### A search among crystals of two elements for a target transverse speed of sound

Among 11 crystals of two elements, one with a transverse speed of sound of 0.6 km/s within 0.1 km/s is sought. Candidates are calculated one after the other with PET-MAD-S 1.6 using UPET.

Previous calculations have established the mean nearest-neighbour distance of each candidate. The table below presents these values.

```
candidate,structure,mean nearest-neighbour distance (Å)
PtBi2,I4/mmm,2.9658
KB6,Pm-3m,1.8814
NbGe2,I4/mmm,2.7785
RuAs4,P2_1/c,2.4423
MgO,zinc blende,1.9774
CsBr,CsCl type,3.7450
WMo,CsCl type,2.7441
NbW,CsCl type,2.8075
LaB6,Pm-3m,1.8832
WO3,P4/nmm,1.8153
In4Cu,Ccce,2.7113
```

In selecting candidates, use is made of the observation, based on earlier results for crystals of two elements, that a larger mean nearest-neighbour distance is mostly associated with a lower transverse speed of sound. The first candidate is MgO, with a transverse speed of sound of 4.2 km/s. Since the result exceeds the target, the next candidate is chosen with a larger mean nearest-neighbour distance. This is PtBi2, with a mean nearest-neighbour distance of 2.9658 Å, and its calculation yields 0.6 km/s. This crystal is therefore the one that was sought, and the search ends after two runs.